Calculations with MACE-MPA-0, performed in MACE for one candidate at a time, are used to find which of 13 crystals of three elements has a volume per atom of 15.8 Å³ to within 1.0 Å³.

Known values of the mean atomic mass are listed for each candidate in the table below.

| candidate | mean atomic mass (u) |
|---|---|
| PbZrO3 (cubic perovskite) | 69.28 |
| CoPdSi2 (P2_1/m) | 55.38 |
| LiZn2Ni (Heusler) | 49.10 |
| SnPTe3 (P2_1/c) | 106.50 |
| Sc6FeSb2 (P-62m) | 63.23 |
| CsSnI3 (cubic perovskite) | 126.46 |
| ZrTiO2 (P321) | 42.77 |
| Mg4VN4 (P-43m) | 22.69 |
| SrAu2O4 (I4_1/a) | 77.94 |
| Ta3Co2Mo (Fmm2) | 126.11 |
| Zr6NbN7 (R-3m) | 52.74 |
| HfWC (Pnma) | 124.78 |
| Cs3ClO (Pnma) | 90.04 |

Among crystals of three elements, a higher mean atomic mass has in earlier results mostly gone with a larger volume per atom, and the selection is guided accordingly.

Starting with HfWC, one obtains a volume per atom of 13.9 Å³. As the result falls short of the target, the next candidate should have a higher mean atomic mass. CsSnI3, at 126.46 u, is chosen and yields 49.7 Å³. This is too high, so a crystal with a lower mean atomic mass is taken next. The choice is Ta3Co2Mo, with a mean atomic mass of 126.11 u, and it gives 15.1 Å³. It is thus the crystal that was sought, and the search ends here.